### The bulk modulus of crystals of space group P-3m1 that contain silicon and a search for a set value

We look for a crystal among 13 crystals of space group P-3m1 that contain silicon with a bulk modulus of 151.35 GPa. A result within 3.00 GPa counts. Each candidate is calculated on its own with PET-OMat-S in UPET. The table below lists the formation energy of each candidate. These values come from earlier calculations.

```
candidate   formation energy (eV/atom)
CoPd2Si6                         -0.30
Ba2SrSi6                         -0.34
Cr2Si                            -0.16
TaAl5Si2C4                        0.04
CoRu2Si6                         -0.33
CoIr2Si6                         -0.46
FeCoSi                           -0.42
CoNi7Si4                         -0.49
NiIr2Si6                         -0.44
NbAlSiC                           0.00
TlIr2Si2                          0.02
Ni2IrSi6                         -0.39
Mn2CoNiSi2                       -0.44
```

For crystals of space group P-3m1 that contain silicon, earlier results show that the formation energy and the bulk modulus mostly move in opposite ways. So a higher formation energy points to a lower bulk modulus. I chose candidates with this in mind.

1. The first candidate is TlIr2Si2. Its bulk modulus comes out as 121.55 GPa.
2. This is too low. So we pick a crystal with a lower formation energy: Cr2Si, with -0.16 eV/atom. It gives 150.35 GPa.

This result is within the tolerance, so the search is over. This is the crystal we wanted.